### Finding the right strain along [100] under uniaxial stress for a target volume per atom in Cd4HgTe5 (Imm2)

At which strain along [100] under uniaxial stress does the volume per atom of Cd4HgTe5 (Imm2) come to 34.131 Å³, within 0.010 Å³? I tried to answer this with Stillinger-Weber calculations in LAMMPS. The settings available to me were limited to 0, +0.5, +1 and +1.5 %.

The first calculation, at 0 %, comes out at 33.924 Å³.
So far the value was too low. It is well established that stretching a crystal usually gives it more volume, so the next setting to try was +1 %, and it gave 34.061 Å³.
Drawing a straight line through the last two results, I expect the target near +1.51 %. I ran the closest available setting, +1.5 %, and got 34.126 Å³.
That result lies within the tolerance, so three runs were all it took.

I have gathered all of these runs in the table that follows, listed in the order I ran them.

```json
[
  {"strain (%)": 0, "volume per atom (Å³)": 33.924},
  {"strain (%)": 1, "volume per atom (Å³)": 34.061},
  {"strain (%)": 1.5, "volume per atom (Å³)": 34.126}
]
```